Which of 9 crystals of space group P6/mmm that contain boron has a c-axis Drude plasma energy of 5.336 eV, within 0.200 eV? We calculate the c-axis Drude plasma energy for one candidate at a time, with PBEsol in the unnamed code. We already have the Fermi velocity for all candidates from earlier calculations. They are listed below.

```
candidate  mean Fermi velocity (×10⁵ m/s)
MoB2                                6.501
ScB2                                6.080
TaB2                                8.893
NbB2                                8.294
VB2                                 5.034
LuB2                                6.911
MgB2                                8.490
SrB2                                4.146
YB2                                 5.992
```

For crystals of space group P6/mmm that contain boron, earlier results link Fermi velocity and c-axis Drude plasma energy. Where the Fermi velocity is higher, the c-axis Drude plasma energy is mostly higher too. This helps us pick candidates.

We begin with TaB2 and obtain 9.450 eV.

This is too high. So we pick a crystal with a lower Fermi velocity: YB2, with 5.992 ×10⁵ m/s. It gives 4.798 eV.

The straight line through the last two results reaches the target at a Fermi velocity of about 6.327 ×10⁵ m/s, and MoB2 (6.501 ×10⁵ m/s) is closest among those left. It gives 9.072 eV.

A linear estimate through the two most recent results gives a Fermi velocity of about 6.056 ×10⁵ m/s. Of the candidates still available, ScB2 lies nearest at 6.080 ×10⁵ m/s, and its result is 5.409 eV.

This is the crystal we want. It took four runs to find it.